I am searching for the biaxial strain in the (001) plane that brings the band gap of WO3 (P4/nmm) to 1.248 eV, within 0.002 eV. Each run is a G0W0@PBE calculation in VASP. Before these runs, the structures were relaxed with PBEsol. For this, I am restricted to runs at -3, -2, -1 and 0 %.

I started at 0 % and got 1.119 eV.

My starting point was already at the end of the range, and the result there was too low. That leaves only one direction to go, so the next run was -2 %, which gave 1.241 eV.

Still short of the target after a step the right way. I tried -3 %, further on: 1.247 eV.

Good enough: the result is within tolerance, and I made three runs in total.

I list every run so far below, in the order in which it was made.

```
strain (%),band gap (eV)
0,1.119
-2,1.241
-3,1.247
```